We want to find the biaxial strain in the (0001) plane at which Ga3InCu4O8 (P-3m1) has a strain normal to the plane of 0.71 %, to within 0.20 %, using SevenNet-l3i5 calculations in SevenNet. Calculations are available only at the following settings: -3, -1.5, +1.5 and +3 %.

We begin at +1.5 % and obtain -0.76 %. The value so far is too low. Since a crystal that is stretched in a plane usually gets thinner across it, the next setting to try is -3 %, which gives 1.53 %. The last two runs, joined by a straight line, suggest about -1.4 %. We therefore try -1.5 %, the nearest available setting, which gives 0.76 %. This is within the tolerance, so the search ends here after three runs.